**Screening of films with (100) faces that contain phosphorus for a target electron affinity**

A search is made among 12 films with (100) faces that contain phosphorus for an electron affinity of 4.7 eV, within 0.1 eV. One candidate at a time is calculated, with HSE06@PBE in GPAW. Prior to these calculations, all structures had been relaxed with PBE.

The candidates and their band gap, taken from earlier calculations:

| candidate | crystal structure | film | band gap (eV) |
|---|---|---|---|
| Al2GaP2N(100) | I-4m2 | 7.3 Å | 1.658 |
| Al2Ga3AsP4(100) | Imm2 | 7.9 Å | 2.018 |
| Al3Ga2As3P2(100) | Imm2 | 8.0 Å | 1.883 |
| Ga5AsP4(100) | Imm2 | 5.9 Å | 1.072 |
| Al2GaAs2P(100) | I-4m2 | 8.0 Å | 1.833 |
| Ga4In2SbAsP4(100) | – | 8 Å, Sb at the surface | 1.791 |
| GaInAsP(100) | Pmn2_1 | 8.3 Å | 1.821 |
| LiBeP(100) | P4/nmm | 7.2 Å | 2.235 |
| Al2InAs2P(100) | Imm2 | 6.1 Å | 1.063 |
| KLi2PS4(100) | I-42m | 16.3 Å | 3.482 |
| In5AsP4(100) | Imm2 | 4.2 Å | 2.370 |
| Li3PS4(100) | I-42m | 5.6 Å | 3.814 |

The choice was guided by earlier results for films with (100) faces that contain phosphorus: where the band gap is larger, the electron affinity is mostly smaller.

For Al2GaAs2P(100), taken first, the electron affinity is 3.9 eV.

Below target, so the next candidate has a smaller band gap: Al2InAs2P(100) at 1.063 eV, giving 4.6 eV.

This crystal is the one sought, and the search ends.